Calculations with r2SCAN in VASP 6.6.1 are used to find out which share of Mg replaced by Cd brings the lattice parameter c of Mg3ZnO4 (Pmmm) to 5.9487 Å, to within 0.0300 Å. Only a fixed set of settings is available for the runs, namely 0, 33.3, 66.7 and 100 %.

Starting at 66.7 %, the calculated value is 6.4123 Å. So far the value is too high, and one run cannot tell which way to go. The second run, at 33.3 %, gives 6.2312 Å. Since the last step was in the right direction but too small, the next run is made at 0 %. The value there is 5.9629 Å. This is within the tolerance of the target, so the search ends here.